Targeting a prescribed lattice parameter c of HgCdSe2 (P-4m2) via the pressure

We determine the pressure at which the lattice parameter c of HgCdSe2 (P-4m2) reaches 5.9452 Å within 0.0060 Å, using LDA calculations in VASP 6.6.1. Calculations are available only at the following settings: 0, 1, 2, 3 and 4 GPa.

Starting at 0 GPa, the calculation returns 6.0434 Å. The current value is too high. Since pressure usually shortens the lattice parameters, the next run uses 2 GPa and gives 5.9764 Å.

A linear fit to the two most recent results places the target near 2.9 GPa. At 3 GPa, the nearest setting available, the result is 5.9456 Å. This agrees with the target within the tolerance. The search ends after three runs.